### The density of Ga2TeS2 (I4_1md) as a function of pressure, and where it hits the target

At which pressure does the density of Ga2TeS2 (I4_1md) reach 4.7 g/cm³, within 0.1 g/cm³? We answer this with PET-OMat-S+D3(BJ) calculations in UPET. We can only run the calculations at 0, 1, 2 and 4 GPa.

The search opens with a run at 0 GPa, which gives 4.4 g/cm³. The value so far is too low. Since pressure raises the density, we move to 1 GPa, which gives 4.5 g/cm³. We keep going in the same direction, to 2 GPa, since the last step did not go far enough. The result is 4.7 g/cm³. That is within the tolerance, and the search ends after three runs.

For reference, here are all the runs from this search, in the order they were carried out:

| pressure (GPa) | density (g/cm³) |
|---|---|
| 0 | 4.4 |
| 1 | 4.5 |
| 2 | 4.7 |